### Value of the biaxial strain in the (100) plane for a chosen strain normal to the plane in V5SiB2 (I4/mcm)

Which biaxial strain in the (100) plane gives V5SiB2 (I4/mcm) a strain normal to the plane of -0.36 %, within 0.07 %? Runs with PBEsol in Quantum ESPRESSO settle the question. Calculations are available only at the following settings: -1.6, -0.8, +0.8 and +1.6 %.

At +1.6 %, the first run yields -0.69 %. The value so far is too low. Since a crystal that is stretched in a plane usually gets thinner across it, the next run uses -0.8 %, which gives 0.38 %.

A linear estimate from the last two runs points to about +0.86 %. The closest setting available is +0.8 %, which gives -0.35 %. The result meets the target of -0.36 % within the tolerance, so no further run is needed. The search took three runs.